Which of these 9 crystals with the cubic perovskite structure that contain chlorine reaches a band gap of 2.306 eV, to within 0.200 eV? To find out, we run PBE calculations in Quantum ESPRESSO 7.5, one crystal after another.

Each candidate's formation energy is known from previous calculations and is listed below.

```
candidate  formation energy (eV/atom)
CsPbCl3                       -1.5772
KCuCl3                        -1.1228
KCaCl3                        -2.2491
KPbCl3                        -1.4648
CsCaCl3                       -2.3344
CsCuCl3                       -1.1292
KCdCl3                        -1.4456
KHgCl3                        -1.1193
CsHgCl3                       -1.2005
```

Earlier results for crystals with the cubic perovskite structure that contain chlorine show that those with a higher formation energy mostly have a smaller band gap. This guides which candidate to try next.

First up is CsCuCl3. The calculation gives a band gap of 0.000 eV. The result is below the target. Next is CsPbCl3, whose formation energy is lower at -1.5772 eV/atom, and it comes out at 2.201 eV. This is the crystal we were looking for, and the search ends here.